### Biaxial strain in the plane normal to [001] as a control on the volume per atom of Al (fcc)

We ask at which biaxial strain in the plane normal to [001] the volume per atom of Al (fcc) reaches 15.68 Å³, within 0.03 Å³, and answer this with calculations using r2SCAN in the unnamed code. Runs are available at -3, -2.5, -2, -1.5, -1, -0.5 and 0 % and at no other settings.

The search starts at 0 %, where the result is 15.92 Å³. The value so far is too high. Since stretching a crystal usually gives it more volume, the search moves to -1 %, which gives 15.77 Å³. A straight line through the last two runs reaches the target at about -1.60 %. The nearest available setting is -1.5 %, and it gives 15.69 Å³. With this result inside the tolerance, the search concludes.

For reference, the table below gives the full sequence of runs described so far.

| strain (%) | volume per atom (Å³) |
|---|---|
| 0 | 15.92 |
| -1 | 15.77 |
| -1.5 | 15.69 |